**Finding the biaxial strain in the (001) plane that sets the density of states near the Fermi level of TiNb3O8 (C2/m)**

Which biaxial strain in the (001) plane gives TiNb3O8 (C2/m) a density of states near the Fermi level of 0.44 states/eV per atom, within 0.01 states/eV per atom? Runs with PBE in GPAW 26.7.0 are used to find it. Runs are available only at -4.5, -3, -1.5 and 0 %.

Starting at 0 %, the calculation gives 0.54 states/eV per atom. The starting setting was the most extreme one available. Its value exceeded the target. Settings on the far side do not exist, so the search moved the other way. With −1.5 %, the value is 0.52 states/eV per atom. The direction was right, and the step was too small. At −4.5 %, further on, the result is 0.44 states/eV per atom. The target of 0.44 states/eV per atom is reached within the tolerance. The search ends here after three runs.